Task: find the strain along [100] under uniaxial stress at which ZrIn2F6 (C2/m) has a uniaxial stress of 0.6 GPa, within 0.1 GPa. The runs use PET-MAD-S 1.6 in UPET. We can run the calculation at -2, -1, +1 and +2 % only.

The calculation at +1 % comes first. It gives 0.3 GPa. The value so far is too low. We know that more stretching needs more tensile stress. So the next setting is +2 %. It gives 0.6 GPa. This is within the tolerance. The search ends.